The question is which share of Se replaced by S brings the mean nearest-neighbour distance of InSbSe (Pm) to 2.617 Å, within 0.004 Å. Each run uses HSE06+D3 in VASP 6.6.1. Available settings for runs: 0, 25, 50, 75 and 100 %, and none in between.

Run one: 25 %, with 2.659 Å.
Too high so far. With a single run the direction is unknown, so 75 % is tried next: 2.628 Å.
On a straight line through the last two points, the target lies at about 93 %. A run at the nearest setting, 100 %, gives 2.615 Å.
That is close enough to 2.617 Å, within tolerance, so no further run is made.